Which of 10 crystals of four elements has a mean nearest-neighbour distance of 1.97 Å, within 0.02 Å? Calculations with PBE in Quantum ESPRESSO are run for one candidate at a time. For each candidate the mean atomic mass is known in advance, as listed below.

| candidate | mean atomic mass (u) |
|---|---|
| AlGa2InO6 (Cm) | 37.7 |
| ScAlGaN3 (P3m1) | 30.6 |
| AlInSb2N4 (P3m1) | 55.2 |
| Cs2RbInF6 (Fm-3m) | 58.0 |
| Ti2SnPb3O9 (P4mm) | 65.3 |
| Ni4SiGeO8 (F-43m) | 33.1 |
| Ba2CaZr3O9 (Amm2) | 48.8 |
| AlGaCu2S4 (I-4) | 44.0 |
| ZrHf2MoSi4 (Pmmm) | 82.1 |
| CsInSO (Pmm2) | 73.9 |

Earlier results for crystals of four elements show that a higher mean atomic mass mostly goes with a larger mean nearest-neighbour distance. This trend guides the choice of candidates.

First, ZrHf2MoSi4 is examined. Its mean nearest-neighbour distance is 2.66 Å. This result is too high. A crystal with a lower mean atomic mass is taken next. This is Ni4SiGeO8, with a mean atomic mass of 33.1 u, and it gives 1.83 Å. A linear estimate based on the two most recent results suggests a mean atomic mass of about 41.4 u. The nearest remaining crystal is AlGaCu2S4, whose mean atomic mass is 44.0 u. It gives 2.30 Å. A straight line through the last two results puts the target at a mean atomic mass of about 36.3 u. Of the remaining candidates, AlGa2InO6 comes nearest, with 37.7 u. It gives 1.90 Å. The search ends without a match. The results so far and the rule that guided the search put the mean atomic mass of the wanted crystal between 37.7 u and 44.0 u. None of the untried candidates falls in that range. The closest result was that of AlGa2InO6, at 1.90 Å.